# Finding a crystal with a chosen formation energy among crystals that contain barium

Among 13 crystals that contain barium, I looked for one with a formation energy of -0.706 eV/atom, within 0.100 eV/atom. I calculated the formation energy with WC in SIESTA, one candidate at a time.

Here are the candidates with their mean atomic mass, which I had before the search.

| candidate | mean atomic mass (u) |
|---|---|
| BaZr2PbO6 (Amm2) | 62 |
| BaZnO2 (Cmcm) | 59 |
| Ba2SnPbO6 (P4/mmm) | 70 |
| Ba2NbBiO6 (P4/mmm) | 67 |
| BaSrZr2O6 (Cmmm) | 50 |
| BaSrMnCoO5 (Pmmm) | 47 |
| Ba2LaSbO6 (C2/m) | 63 |
| Ba2TaBiO6 (C2/m) | 76 |
| BaTi2PbO6 (P4/mmm) | 54 |
| BaPb3 (R-3m) | 190 |
| BaHfO2F2 (R3m) | 64 |
| BaTi2SnO6 (Amm2) | 45 |
| BaAgAs (P6_3/mmc) | 107 |

The choice of candidates follows earlier results for crystals that contain barium: there, those whose mean atomic mass is higher mostly have a formation energy that is higher as well. I calculated Ba2LaSbO6 first. The result was -2.718 eV/atom. The result was below the target, so the next run was BaAgAs, with its higher mean atomic mass of 107 u. It gave -0.875 eV/atom. That is too low, so I moved to a crystal with a higher mean atomic mass: BaPb3, at 190 u. It gave -0.466 eV/atom. The search ended with no crystal found. From the rule I followed and the values collected so far, I expected the mean atomic mass of the wanted crystal to fall between 107 u and 190 u. No candidate left untried has a mean atomic mass in that interval. Of the crystals I did compute, BaAgAs came closest, with -0.875 eV/atom.